### Searching crystals that contain platinum for a target density

Which of these 14 crystals that contain platinum has a density of 9.045 g/cm³, within 0.300 g/cm³? The density is calculated for one candidate at a time with MACE-MPA-0 in MACE.

Already known for all candidates is the mean atomic mass, listed below.

```
candidate             mean atomic mass (u)
Ni3PtSi4Ge4 (I4/mmm)                    65
Mn3Co3Pt2 (P4mm)                        91
FeCo2Ni4Pt (P4mm)                       75
Al4CoPtRh2 (P4/mmm)                     71
Cu5Pt (R-3m)                            85
CoPtGe2 (Pmn2_1)                       100
Fe3Pt5 (Pm)                            143
FePt (R-3m)                            125
CePt2Si2 (P4/nmm)                      117
MnFeNi9Pt (P3m1)                        70
K2Pt4Se3S3 (Cm)                         99
Co2PdPt (P2_1/m)                       105
Sr2PtS2O2 (Imm2)                        67
NiPtGe (Amm2)                          109
```

We can use a trend seen before in crystals that contain platinum: a higher mean atomic mass mostly comes with a higher density. It points to the next candidate. We start with FeCo2Ni4Pt and get 10.669 g/cm³. The result is too high. We move to Ni3PtSi4Ge4, whose mean atomic mass is lower at 65 u, and get 6.884 g/cm³. Drawing a straight line through the last two results, the target should lie near a mean atomic mass of 71 u. The closest remaining candidate is Al4CoPtRh2 (71 u), which gave 8.837 g/cm³. That matches 9.045 g/cm³ within the tolerance, so this is our crystal.